Finding the right strain along [11-20] under uniaxial stress for the transverse strain of Nb3W2Mo (P3m1)

In this part we want to find the strain along [11-20] under uniaxial stress at which the transverse strain of Nb3W2Mo (P3m1) reaches -0.445 %, within 0.060 %. To answer this we ran calculations with PET-OMat-S in UPET 0.3.1. The runs were limited to -1.6, -0.8, +0.8 and +1.6 %, so no other settings were available to us.

The run at +0.8 % comes out at -0.317 %. So far the value is too high. We know that a crystal that is stretched in one direction usually shrinks across it, so the next step was +1.6 %, which gave -0.611 %. So the search ends without a match. The results for the neighbouring settings +0.8 % and +1.6 % bracket -0.445 %, but both are outside the tolerance. We report +0.8 %, which is closest with -0.317 %. A straight-line estimate between the two gives about +1.15 %.